**Tuning the lattice parameter a of K2TeCl6 (Fm-3m) by varying the pressure**

Using PBEsol in Quantum ESPRESSO 7.5, we searched for the pressure at which K2TeCl6 (Fm-3m) has a lattice parameter a of 9.8984 Å, within 0.0300 Å. Only 0, 1, 2 and 4 GPa are available as settings for the runs.

A first calculation at 0 GPa yields 10.0777 Å. It is known that pressure usually shortens the lattice parameters. The result so far was too high, so the next setting was 1 GPa. This gave 9.8908 Å. At 1 GPa, the value of 9.8908 Å meets the target of 9.8984 Å.